Screening crystals that contain phosphorus by effective electron mass

Our goal is an effective electron mass of 0.157 mₑ, within 0.020 mₑ, among 10 crystals that contain phosphorus. We run HSE06 in VASP on one candidate at a time.

We start from the band gap of each candidate, which earlier calculations provide. The table shows the values.

```
candidate,structure,band gap (eV)
B8SbAsP6,Amm2,1.72
NaMg4As2P,P4/mmm,1.38
Mg2PN3,Cmc2_1,5.13
MgBe3Ge4P8,C2,1.76
ZnSiAsP,P-4,1.90
Ga2BP3,Imm2,1.52
Ag3P,ReO3 type,2.00
Ga2BAs2P,Imm2,1.07
MgVPO6,Cm,3.92
MgSnAsP,I2_12_12_1,1.71
```

For crystals that contain phosphorus, earlier results suggest that the band gap and the effective electron mass rise together: a larger band gap mostly means a larger effective electron mass. The choice of candidate follows this rule.

First we calculate MgSnAsP and get 0.125 mₑ.

Too low. We pick MgBe3Ge4P8, whose band gap is larger at 1.76 eV, and obtain 0.613 mₑ.

The value is above the target, so we go to a smaller band gap. B8SbAsP6, with 1.72 eV, gives 0.292 mₑ.

The search stops here with no hit. Judging from the results and the selection rule, the band gap of the wanted crystal should lie between 1.71 eV and 1.72 eV, and no candidate left on the list has a band gap in that window. For reference, the nearest value came from MgSnAsP: 0.125 mₑ.